One by one, 12 crystals that contain strontium can be calculated with PBEsol+D3 in SIESTA. The question is which of them has a density of 4.3 g/cm³, within 0.1 g/cm³. We already have the mean atomic mass of each crystal, as listed here.

<table>
<tr><th>candidate</th><th>mean atomic mass (u)</th></tr>
<tr><td>SrCaO4 (I422)</td><td>31.9</td></tr>
<tr><td>Sr2Sb2S3O2 (C2/m)</td><td>60.8</td></tr>
<tr><td>SrBiIO2 (Cmcm)</td><td>91.1</td></tr>
<tr><td>Sr2AuSb (Heusler)</td><td>123.5</td></tr>
<tr><td>SrSiO3 (cubic perovskite)</td><td>32.7</td></tr>
<tr><td>SrCO3 (R-3c)</td><td>29.5</td></tr>
<tr><td>Sr2Au2AsP (P-6m2)</td><td>112.5</td></tr>
<tr><td>BaSrO4 (I422)</td><td>48.2</td></tr>
<tr><td>SrSe (rock salt)</td><td>83.3</td></tr>
<tr><td>SrMgO4 (I422)</td><td>29.3</td></tr>
<tr><td>SrMgSe2 (R-3m)</td><td>67.5</td></tr>
<tr><td>BaSrCd4P4 (C2/m)</td><td>79.8</td></tr>
</table>

A pattern from earlier results for crystals that contain strontium helps here: those whose mean atomic mass is higher mostly have a density that is higher.

The first candidate is SrMgSe2, with a density of 4.6 g/cm³.

Since the result is too high, the search turns to BaSrO4, whose mean atomic mass is lower at 48.2 u. Its result is 5.4 g/cm³.

The value for BaSrO4 moves the wrong way, showing that more than mean atomic mass matters. The search carries on. Since the result is too high, the search turns to SrMgO4, whose mean atomic mass is lower at 29.3 u. Its result is 4.3 g/cm³.

This is the crystal the search was looking for, found after three runs.